## Screening crystals that contain rhenium by band gap

PBEsol calculations in ABINIT are run on 9 crystals that contain rhenium, one at a time, until one shows a band gap of 2.56 eV within 0.08 eV. The mean atomic mass of each candidate is already known:

```
candidate           mean atomic mass (u)
CsReS4 (I4_1/amd)                  74.56
Ba3ReH7 (P6_3/mmc)                 55.02
Sr3ReH7 (P6_3/mmc)                 41.47
Sr2LiReO6 (I4/m)                   46.44
Cd2ReC2 (Imm2)                     87.01
Mg3ReH7 (P6_3/mmc)                 24.20
Ca3ReH7 (P6_3/mmc)                 28.50
ReWMo2O12 (I4mm)                   47.12
Re2MoO9 (P-3m1)                    51.03
```

The choice follows a trend from earlier results for crystals that contain rhenium: where the mean atomic mass is higher, the band gap is mostly smaller. The first candidate is Cd2ReC2, with a band gap of 0.00 eV. The value is too low. Moving to a lower mean atomic mass, we take Mg3ReH7, whose mean atomic mass is 24.20 u, and obtain 2.55 eV. This crystal is the one that was looked for, so the search ends after two runs.